Finding the pressure at which SrTi2PbO6 (P4/mmm) has the desired mean nearest-neighbour distance

The aim is to find the pressure at which the mean nearest-neighbour distance of SrTi2PbO6 (P4/mmm) comes to 2.1074 Å, within 0.0010 Å. Calculations with r2SCAN in VASP are used for this. Runs may be made at 0, 2, 4 and 6 GPa. No other settings are possible.

A first run is made at 0 GPa. It gives 2.1211 Å. It is known that pressure usually brings the atoms closer together. With the current value too high, this points to 2 GPa as the next setting, which gives 2.1139 Å. A straight line through the last two runs reaches the target at about 3.8 GPa. The nearest setting available is 4 GPa, which gives 2.1069 Å. The result lies within the tolerance of the target value, so the search is complete after three runs.

The table below records each run in the order performed.

| pressure (GPa) | mean nearest-neighbour distance (Å) |
|---|---|
| 0 | 2.1211 |
| 2 | 2.1139 |
| 4 | 2.1069 |